The question considered here is which of 13 crystals that contain iridium reaches a density of states near the Fermi level of 1.27 states/eV per atom to within 0.04 states/eV per atom. Calculations in FLEUR with PBE address it, candidate by candidate. The crystal structures used in these calculations had previously been relaxed with PBEsol.

The mean atomic mass of each candidate is already known and is listed in the following table.

| candidate | mean atomic mass (u) |
|---|---|
| CoIrRuW (Pmmm) | 134.02 |
| Ir4SiGe (P-6m2) | 144.93 |
| V3Ir (Pm-3n) | 86.26 |
| PtIr (R-3m) | 193.65 |
| IrO2 (rutile) | 74.74 |
| AuIr (WC type) | 194.59 |
| PdIr3Si3Ge (Pm) | 105.00 |
| CoIr (R-3m) | 125.58 |
| CoNi2IrSi4 (Pm) | 60.11 |
| LiAl2Ir (Heusler) | 63.28 |
| PdIrSiGe (Pmn2_1) | 99.84 |
| Co3Ir (P-6m2) | 92.25 |
| Co2AgIr (P4/mmm) | 104.49 |

Among crystals that contain iridium, a higher mean atomic mass has generally been found to accompany a higher density of states near the Fermi level in earlier results. The selection of candidates is guided accordingly.

The calculation for IrO2, taken first, gives 0.48 states/eV per atom.

Since the result falls short of the target, the next candidate is chosen with a higher mean atomic mass. This is Ir4SiGe, with a mean atomic mass of 144.93 u, and its calculation yields 0.49 states/eV per atom.

To raise the result, a candidate with a higher mean atomic mass is selected, namely AuIr (194.59 u). It yields 1.49 states/eV per atom.

A straight line through the last two results places the target at a mean atomic mass of about 183.66 u. Of the remaining candidates, PtIr comes nearest, with 193.65 u, and it gives 1.30 states/eV per atom.

This crystal is therefore the one that was sought, and the search ends after four runs.